The biaxial strain in the (11-20) plane at which the density of Zn2Cd3Se5 (R3m) reaches 5.380 g/cm³, within 0.004 g/cm³, is determined from calculations with r2SCAN in VASP. The settings accessible to the calculations are restricted to 0, +0.5, +1 and +1.5 %.

The initial run is performed at 0 % and gives 5.435 g/cm³.

Because stretching a crystal usually lowers its density, and the current value is too high, the search was moved to +1 %. There, 5.378 g/cm³ was obtained.

The result therefore agrees with the target of 5.380 g/cm³ within the tolerance, so no further runs were made. In total, two runs were required.